For TiWO5 (Pm) I look for the pressure at which the minimum direct gap comes to 1.84 eV, within 0.01 eV, using r2SCAN calculations in VASP. For this question I work with the settings 0, 2.5, 5 and 7.5 GPa only, because those are the ones at which a run can be done.

I begin at 0 GPa, which gives 1.89 eV.

My first run used a setting at one end of the range, and the value came out too high. That leaves settings on one side only, so I try 2.5 GPa next, which gives 1.84 eV.

That meets the target: at 2.5 GPa the value is 1.84 eV, and it took two runs.